The task is to find the biaxial strain in the (0001) plane that gives BaTiO3 (R3m) a minimum direct gap of 4.28 eV within 0.04 eV. Each run is a PBE0 calculation in PySCF. Before these calculations, the structures had been relaxed with PBEsol. We can run the calculations at -3, -1.5, 0, +1.5 and +3 % and at no other setting.

I started at 0 %, which gives 4.87 eV. Too high, and one result says nothing about the direction. The next run, at +3 %, gives 5.19 eV. The direction was wrong. A run on the other side, at −1.5 %, gives 4.59 eV. The straight line through the two most recent points crosses the target at about −3.8 %. Running at −3 %, the nearest option, gives 4.30 eV. This is close enough to 4.28 eV, and the search ends after four runs.